## Determination of the pressure required for a target lattice parameter a in Ba2NbBiO6 (P4/mmm)

The pressure at which the lattice parameter a of Ba2NbBiO6 (P4/mmm) reaches 4.1849 Å, within 0.0070 Å, was determined from PBE calculations performed with VASP. Runs can be performed only at the settings 0, 4, 8, 12 and 16 GPa, and no intermediate values are accessible.

The first calculation, performed at 0 GPa, yielded 4.3333 Å. The value obtained so far was too high. Since pressure usually shortens the lattice parameters, the search moved to 8 GPa, which gave 4.2517 Å. A straight line through the last two runs reaches the target at about 14.5 GPa. The nearest available setting, 16 GPa, gave 4.1845 Å. The target of 4.1849 Å is thus met within the tolerance, and the search was concluded after three runs.